Target in-plane stress of SiGe2SnO8 (C2/m) by varying the biaxial strain in the (001) plane

Question: which biaxial strain in the (001) plane gives SiGe2SnO8 (C2/m) an in-plane stress of −12.2 GPa, to within 1.0 GPa? Runs with MACE 0.3.16 at the MACE-MPA-0 level settle it. The possible settings are -3, -1.5, +1.5 and +3 %, and no others.

First result: 10.6 GPa, at +3 %.

Because more stretching needs more tensile stress, a result that is too high points to +1.5 %. That run gives 5.5 GPa.

A straight line through the last two runs reaches the target near −3.7 %. The nearest available setting, −3 %, gives −12.2 GPa.

The result is within tolerance, which ends the search after three runs.

All runs, in the order made:

\begin{tabular}{lr}
\hline
strain (\%) & in-plane stress (GPa) \\
\hline
3 & 10.6 \\
1.5 & 5.5 \\
-3 & -12.2 \\
\hline
\end{tabular}